For YGe2SbTe5 (P3m1), we look for the strain along [0001] under uniaxial stress that gives a minimum direct gap of 0.619 eV within 0.005 eV. Each run is a calculation with rev-vdW-DF2 in VASP. The setup permits calculations at 0, +0.8, +1.6 and +2.4 %, and no other values can be chosen.

Starting at 0 %, the value comes out as 0.550 eV. An extreme setting was tried first. Its result falls short of the target, which leaves settings on one side only. Next: +0.8 %, with 0.583 eV. A straight line through the last two runs reaches the target at about +1.67 %. The nearest available setting is +1.6 %, which gives 0.619 eV. The result falls within the tolerance, and the search stops after three runs.